Finding the biaxial strain in the (0001) plane at which AlInSn2O6 (R3) reaches a given strain normal to the plane

We want to find the biaxial strain in the (0001) plane that brings the strain normal to the plane of AlInSn2O6 (R3) to -0.9 %, with a tolerance of 0.1 %, using PET-OMat-S+D3(BJ) calculations in UPET 0.3.1. In this exercise the calculations can be carried out only at the settings -1, -0.5, +0.5 and +1 %, so the answer must be chosen from among these values.

At +0.5 %, the starting point, the result is -0.5 %. So far the value is too high. Since a crystal that is stretched in a plane usually gets thinner across it, the next setting should lie on the side that corrects this, and we therefore try +1 %, which gives -0.9 %. The result lies within the tolerance, and the search for -0.9 % is complete after two runs.